We searched 11 crystals that contain gallium for a band gap of 1.36 eV (within 0.10 eV). The band gap of each candidate was computed in turn with SCAN+rVV10 in VASP 6.6.1. The table below gives the mean atomic mass of each candidate, which is known beforehand.

| candidate | structure | mean atomic mass (u) |
|---|---|---|
| GaAu5P | P4/mmm | 155.08 |
| Ga2S3 | I4_1md | 47.13 |
| GaInGe2Te6 | P312 | 109.54 |
| Li2GaRh | F-43m | 46.63 |
| LaYGa2O6 | R32 | 46.33 |
| AgGaS2 | I-42d | 60.43 |
| AlGa2InAs4 | Amm2 | 72.62 |
| GaBN2 | P-4m2 | 27.14 |
| GaAl3As4 | P-43m | 56.29 |
| GaBiSeO6 | P312 | 50.41 |
| AlGaPN | Pmc2_1 | 35.42 |

Earlier work on crystals that contain gallium shows that their mean atomic mass and band gap mostly move in opposite directions: a higher mean atomic mass tends to mean a smaller band gap. This informs our choice.

First in line is AlGa2InAs4. Its band gap is 0.65 eV.

To bring the result up, we pick a crystal with a lower mean atomic mass, namely GaAl3As4 (56.29 u), and obtain 1.39 eV.

The result falls within the tolerance, so this is the crystal the search was after.